Among 8 crystals of space group P-6, the aim is to find one with a degree of spin polarisation near the Fermi level of 64.3 %, within 2.0 %, by calculating the degree of spin polarisation near the Fermi level with PBEsol in VASP 6.6.1 for one candidate after another. The crystal structures had been relaxed with PBE before these calculations. The table below lists the mean atomic mass, already known, for each candidate.

| candidate | mean atomic mass (u) |
|---|---|
| Ba2CuSe3 | 95.9 |
| Ba2CuS3 | 72.4 |
| Mn3Ni3GeP2 | 52.8 |
| Mn3Ni3AsP2 | 53.1 |
| Ti3Co3SiGe2 | 54.9 |
| Mn3Ni3BiP2 | 68.0 |
| Mn3Ni3SbP2 | 58.3 |
| Mn3Pt3SbP2 | 103.8 |

Among crystals of space group P-6, a higher mean atomic mass has mostly gone with a lower degree of spin polarisation near the Fermi level in earlier results, and this guides the search.

Calculated first, Ba2CuS3 gives 33.8 %.

The value falls short, so the choice falls on a lower mean atomic mass: Mn3Ni3GeP2 (52.8 u) yields 65.7 %.

Since this is within the tolerance of the target value, this crystal is the one that was looked for, found after two runs.